At which pressure does the maximum zone-centre phonon frequency without LO shift of Zn3CdSe2S2 (P3m1) reach 338.4 cm⁻¹, to within 2.0 cm⁻¹? Calculations with PBE in the unnamed code are used to find out. Runs are possible at 0, 2, 4, 6 and 8 GPa and at no other settings.

The search starts at 0 GPa. The result there is 304.4 cm⁻¹. With the first run already at an end of the range and its value too low, there was just one direction left to go. Moving that way to 2 GPa gave 316.4 cm⁻¹. Drawing a straight line through the last two results, we expect the target at about 5.7 GPa. The nearest setting we can use is 6 GPa. It gives 337.7 cm⁻¹. That is close enough to the target to count, and the search ends here.